The biaxial strain in the (0001) plane needed for a chosen strain normal to the plane in GaInP2 (R3m)

For GaInP2 (R3m), which biaxial strain in the (0001) plane brings the strain normal to the plane to 1.19 %, within 0.10 %? We calculate it with PET-OMAD-S, using UPET. Any run has to use one of -2, -1, +1 and +2 %. Settings in between are not available.

The first run, at −1 %, gives 0.59 %. So far the result is too low. The physics helps here: a crystal that is stretched in a plane usually gets thinner across it. Following that, we run −2 % and obtain 1.19 %. That lands within the tolerance around the target 1.19 %, and we stop.